Matching a wanted work function across films with (001) faces

The task: find one of 8 films with (001) faces whose work function is 3.14 eV, within 0.08 eV. We calculate candidates one by one with PBE+D3 in CP2K 2026.2. We already know the mean nearest-neighbour distance of every candidate from earlier calculations. Here they are.

```
candidate     crystal structure                    film  mean nearest-neighbour distance (Å)
CuAuSn2(001)               Pnnm                   8.6 Å                                2.699
Sr2CuO3(001)               Immm                  19.1 Å                                2.157
GeO2(001)              I4_1/amd                  11.4 Å                                1.906
MgCuO2(001)                   –  8 Å, Cu at the surface                                2.081
Ge5Pb(001)                 C2/m                   9.8 Å                                2.559
LaB12(001)                Fm-3m                  11.4 Å                                1.788
LiAg2(001)                 P2/m                  20.2 Å                                2.742
LaSi(001)                  Pnma                  11.9 Å                                2.777
```

Earlier results for films with (001) faces show that those with a larger mean nearest-neighbour distance mostly have a smaller work function. We use this to guide the choice.

We start with GeO2(001). The result is 6.87 eV. Above the target. Next comes LaSi(001), with a larger mean nearest-neighbour distance of 2.777 Å. It gives 3.12 eV. This crystal fits the target of 3.14 eV. We end the search here.